For 9 crystals of space group Fd-3m that contain fluorine, r2SCAN calculations in VASP determine the band gap on the k-point mesh one crystal at a time until one matches 2.11 eV within 0.09 eV. The crystal structures come from an earlier relaxation with PBE+U. Zero stands for any gap under 0.1 eV.

We already know the mean atomic mass of every candidate, as the following table shows.

<table>
<tr><th>candidate</th><th>mean atomic mass (u)</th></tr>
<tr><td>Mg2Fe2OF6</td><td>26.39</td></tr>
<tr><td>Mn2Au2OF6</td><td>57.62</td></tr>
<tr><td>Mn2Hg2OF6</td><td>58.28</td></tr>
<tr><td>Mn2Cu2OF6</td><td>33.36</td></tr>
<tr><td>Mn2Ni2OF6</td><td>32.48</td></tr>
<tr><td>Zn2Ni2OF6</td><td>34.38</td></tr>
<tr><td>Mn2Zn2OF6</td><td>33.69</td></tr>
<tr><td>Mg2Ni2OF6</td><td>26.91</td></tr>
<tr><td>CsMn2F6</td><td>39.64</td></tr>
</table>

Earlier results for crystals of space group Fd-3m that contain fluorine show that those with a higher mean atomic mass mostly have a smaller band gap on the k-point mesh. This guides the choice among the candidates. For Mg2Ni2OF6, the first candidate, the calculation yields 3.14 eV. Since the value is too high, we move to a higher mean atomic mass and calculate CsMn2F6 (39.64 u), which yields 0.00 eV. From a straight line through the last two points, the target lies at a mean atomic mass near 31.09 u. The nearest remaining crystal, Mn2Ni2OF6 at 32.48 u, returns 2.08 eV. This crystal meets the target, and the search ends.